The goal is a density of 5.82 g/cm³ for Al (fcc), within 0.40 g/cm³. We vary the share of Al replaced by Ag and calculate with PBEsol in VASP. Calculations are available only at 0, 25, 50, 75 and 100 %.

At 25 %, the result is 4.78 g/cm³. The result is too low. To find the direction, we run at 75 % and obtain 8.98 g/cm³. The results at 25 % and 75 % lie on either side of the target. A run at 50 % gives 6.92 g/cm³. Results for 25 % and 50 % enclose the target of 5.82 g/cm³. These settings are neighbours, and both miss the tolerance. The best result is 4.78 g/cm³, for 25 %. Interpolating linearly gives an estimate of about 37 %.

All runs described above are listed below in order.

| share replaced (%) | density (g/cm³) |
|---|---|
| 25 | 4.78 |
| 75 | 8.98 |
| 50 | 6.92 |